Using LDA in CP2K, we searched for the pressure that brings the lattice parameter a of Si4GeC5 (R3m) to 2.6665 Å, with a tolerance of 0.0010 Å. Only the settings 0, 1.5, 3 and 6 GPa were available for runs, and no values between them have been computed.

At 0 GPa, the first calculation returned 2.6735 Å.

The value obtained so far was too high, and since pressure usually shortens the lattice parameters, the search moved to 1.5 GPa, which gave 2.6660 Å. The result matches the target of 2.6665 Å within the tolerance, and with two runs made the search was finished.